Calculations with PBE in VASP were used to establish at which biaxial strain in the (001) plane the mean nearest-neighbour distance of AuPdSn8 (C222) comes to 2.8404 Å, with a tolerance of 0.0010 Å. Runs can be carried out at -2, -1, 0, +1 and +2 % and at no other settings.

The search was started at -1 %, where a value of 2.8348 Å was obtained. As the result is too low and stretching a crystal usually moves its atoms apart, the search was moved accordingly. With 0 %, 2.8409 Å was obtained. The required value of 2.8404 Å is reproduced within the tolerance. No further settings were tried.